Finding the share of As replaced by Sb that gives Be2SiSnAs4 (I-4) a chosen Young's modulus

The aim is to find the share of As replaced by Sb that gives Be2SiSnAs4 (I-4) a Young's modulus of 108.41 GPa, to within 2.00 GPa. Runs with PET-MAD-S 1.6 in UPET settle the question. Runs are available only at the following settings: 0, 25, 50, 75 and 100 %.

A first run at 100 % yields 86.80 GPa. The search started at one end of the range of settings. That first value was too low, so the search has to head the other way. Trying 75 % gives 94.02 GPa.

From a straight line through the two latest results, the target should be reached at roughly 25 %. At 25 %, the nearest setting available, the result is 109.33 GPa. This is close enough to 108.41 GPa, so no further runs are needed.

Each run described above appears in the table below, in the order in which it was carried out.

```
share replaced (%)  Young's modulus (GPa)
100                                 86.80
75                                  94.02
25                                 109.33
```